### Matching a desired band gap across crystals that contain indium

The aim is to identify one of 8 crystals that contain indium with a band gap of 2.78 eV, accurate to 0.10 eV, and PBE calculations in Quantum ESPRESSO are carried out candidate by candidate. The geometries entering these calculations stem from an earlier relaxation with PBEsol.

Each candidate's mean atomic mass, known from the outset, is collected in the table that follows.

| candidate | structure | mean atomic mass (u) |
|---|---|---|
| Ga5InN6 | Cm | 45.62 |
| InBiC3N6 | R3c | 40.35 |
| InNi2Bi | Pmn2_1 | 110.30 |
| AlGa2InP4 | Pm | 50.64 |
| K2InAgCl6 | Fm-3m | 51.36 |
| Sc5In2N7 | C2/m | 39.46 |
| Al2GaInO6 | P-3m1 | 33.45 |
| GaIn4As3P2 | R3m | 81.57 |

Earlier results for crystals that contain indium point to a common trend: where the mean atomic mass is higher, the band gap is mostly smaller. This relation guided the choice of candidates. The first candidate is AlGa2InP4, whose band gap comes out as 1.31 eV. Too low a result leads next to Al2GaInO6, whose mean atomic mass of 33.45 u is lower, and the calculation gives 2.74 eV. This value matches the target of 2.78 eV within the tolerance, so this crystal is the one sought.